At which uniaxial strain along z does the shortest interatomic distance of Be (hcp) come to 2.195 Å, within 0.003 Å? We answer this with PBE calculations in the unnamed code. Runs are available at -3, -2, -1.5, -1, -0.5, 0, +0.5, +1, +1.5, +2, +2.5 and +3 % and at no other setting.

The first run, at −0.5 %, gives 2.203 Å.

It is known that stretching a crystal usually moves its atoms apart. As the present result is too high, the search continues with −3 % and finds 2.168 Å.

The linear estimate from the last two runs points to about −1.07 %, so we run at −1 %, the closest available setting. It yields 2.196 Å.

The result lies within the tolerance, which ends the search after three runs.

We collect all runs in the following table, in the order in which they are made.

\begin{tabular}{lr}
\hline
strain (\%) & shortest distance (Å) \\
\hline
-0.5 & 2.203 \\
-3 & 2.168 \\
-1 & 2.196 \\
\hline
\end{tabular}